Which of 12 crystals that contain boron had a minimum direct gap of 3.67 eV, within 0.10 eV? To find out, we calculated the minimum direct gap of one candidate at a time, using LDA in CP2K.

Earlier calculations had given us the volume per atom for each candidate. The table below lists them.

| candidate | structure | volume per atom (Å³) |
|---|---|---|
| BP | wurtzite | 11.3 |
| GaB3As2N2 | Imm2 | 15.0 |
| ScB2N3 | P6_3/mcm | 13.3 |
| AlB3N4 | P-43m | 6.8 |
| BN | zinc blende | 5.8 |
| AlB3As2N2 | Pmm2 | 13.0 |
| AlBN2 | R-3m | 6.6 |
| B6PN5 | P-6m2 | 9.9 |
| Al2GaBSb4 | Pmm2 | 25.3 |
| Y2GaBN4 | Pm | 11.4 |
| GaBP2 | P-6m2 | 19.4 |
| B2SbAs | Pm | 15.3 |

Our choice was guided by earlier results for crystals that contain boron. In those, a larger volume per atom had mostly come with a smaller minimum direct gap.

We started with ScB2N3. Its minimum direct gap was 1.28 eV. Too low. We moved to a crystal with a smaller volume per atom and chose AlB3N4, at 6.8 Å³. Its result was 3.57 eV. With 3.57 eV, AlB3N4 reached the target, so we stopped after two runs.